This memo sets out a search among 13 crystals of two elements for a maximum atomic spin moment of 0.62 μB within 0.10 μB, calculating one candidate at a time with PBEsol in Quantum ESPRESSO. Before these calculations, all structures had been relaxed using PBE. Earlier calculations give the following values of density of states near the Fermi level for the candidates.

| candidate | structure | DOS within 0.2 eV of the Fermi level (states/eV per atom) |
|---|---|---|
| CoCu2 | I4/mmm | 0.84 |
| MnGa | P4/mmm | 0.49 |
| CoPt | P4/mmm | 1.16 |
| TiS | zinc blende | 1.38 |
| CoCu | P-3m1 | 0.53 |
| Co7Pd3 | P3m1 | 0.92 |
| Mn3Ga | Fm-3m | 1.37 |
| MnCu5 | P2/m | 0.47 |
| VO2 | rutile | 0.52 |
| FePb | P2_13 | 1.08 |
| MnNi | P4/mmm | 0.74 |
| Ni2Pd | P6_3/mmc | 2.02 |
| NiPt | R-3m | 1.54 |

For crystals of two elements, previous results indicate that the maximum atomic spin moment is mostly smaller where the density of states near the Fermi level is higher. The choice of the next candidate follows this trend.

First candidate: Co7Pd3, giving a maximum atomic spin moment of 1.99 μB. Being too high, this points towards a higher density of states near the Fermi level. The candidate TiS, with a density of states near the Fermi level of 1.38 states/eV per atom, gives 0.45 μB. From the last two results, a linear estimate puts the target at a density of states near the Fermi level of roughly 1.33 states/eV per atom. Among those left, Mn3Ga is nearest with 1.37 states/eV per atom. It yielded 1.28 μB. Search closed after three runs. On the results to date and the rule used to guide the search, the required crystal should have a density of states near the Fermi level between 1.37 states/eV per atom and 1.38 states/eV per atom. None of the candidates not yet tried falls within that range. The nearest result was that of TiS, at 0.45 μB.